The pressure at which the volume per atom of Cs2AgBiBr6 (Fm-3m) reaches 32.2 Å³, within 0.2 Å³, is sought by calculations with PBEsol in GPAW. Calculations can be carried out at 0, 1.5, 3 and 6 GPa and at no other settings.

The initial calculation is performed at 0 GPa and yields 35.1 Å³. The value obtained so far is too high. Since pressure lowers the volume per atom, 1.5 GPa was run next, and 33.4 Å³ was obtained.

The last two runs, joined by a straight line, point to about 2.6 GPa. The nearest setting that can be used is 3 GPa, where 32.1 Å³ is found. This lies within the tolerance of the target, and the search is stopped here.